**Finding a target density for WSi2 (I4/mmm) by varying the share of Si replaced by Ge**

We want to find the share of Si replaced by Ge at which WSi2 (I4/mmm) has a density of 9.75 g/cm³, allowing 0.10 g/cm³ either way. Each run is a calculation with SevenNet-l3i5 in SevenNet. Runs are available at 0, 33.3, 66.7, 83.3 and 100 % and at no other settings.

Starting at 33.3 %, the calculation returns 10.47 g/cm³. The value is above the target, but a single run does not show the direction. A second run at 0 % gives 9.70 g/cm³. This lies within the tolerance, so we are done. If we interpolate between our runs, the setting that gives exactly 9.75 g/cm³ is about 2.2 %.